### Density of KCaCO3F (P-6m2) against biaxial strain in the (0001) plane, aiming for a target value

For KCaCO3F (P-6m2), at which biaxial strain in the (0001) plane does the density come to 2.716 g/cm³ within 0.008 g/cm³? This is settled by PET-MAD-S 1.6 calculations in UPET 0.3.1. We can run at -2, -1, 0, +1 and +2 % and at no other settings.

First run at 0 %: 2.638 g/cm³.

-1 % was chosen next because stretching a crystal usually lowers its density and the last value was too low. It comes out at 2.679 g/cm³.

A straight line through the last two runs reaches the target at about -1.9 %. The nearest setting available is -2 %, which gives 2.720 g/cm³.

This meets the target of 2.716 g/cm³ to within the tolerance, and the search ends.